The aim is to find, among 10 films with (010) faces, one with a minimum direct gap of 0.8 eV, give or take 0.1 eV. Candidates are calculated one by one with r2SCAN in VASP.

The table below shows each candidate's mean nearest-neighbour distance, as found in earlier calculations.

```
candidate        crystal structure    film  mean nearest-neighbour distance (Å)
Cd3Te2Se(010)                 Imm2  20.2 Å                                2.712
Al2GaAs3(010)                 Imm2  18.3 Å                                2.445
OsP2(010)                     Pnnm  14.7 Å                                2.256
TaNbO5(010)                 P2_1/m   3.8 Å                                1.850
Al2InBi2As(010)                 Cm   8.9 Å                                2.584
Zn5Te4Se(010)                   Cm   8.5 Å                                2.527
Ga3Sb2As(010)                 Imm2  19.0 Å                                2.523
YNbO4(010)                    Imm2   9.9 Å                                1.938
Sn2Pb3S5(010)                 C2/m   8.8 Å                                2.780
HfSnO4(010)                 P2_1/c   4.8 Å                                1.971
```

Earlier results for films with (010) faces show that those with a larger mean nearest-neighbour distance mostly have a smaller minimum direct gap, which helps guide the choice. The first candidate is TaNbO5(010), with a minimum direct gap of 3.3 eV. That is too high, so a crystal with a larger mean nearest-neighbour distance is next: Al2InBi2As(010), whose mean nearest-neighbour distance is 2.584 Å. It gives 1.1 eV. By a straight line through the two latest points, the target corresponds to a mean nearest-neighbour distance of about 2.684 Å. We pick Cd3Te2Se(010), at 2.712 Å, and get 1.3 eV. Here the rule of thumb fails: Cd3Te2Se(010) lands further from the target. Mean nearest-neighbour distance is clearly only part of the picture. The search continues. To bring the value down, a candidate with a larger mean nearest-neighbour distance is needed. Sn2Pb3S5(010), whose mean nearest-neighbour distance is 2.780 Å, gives 0.9 eV. That matches 0.8 eV closely enough, so this crystal is the one.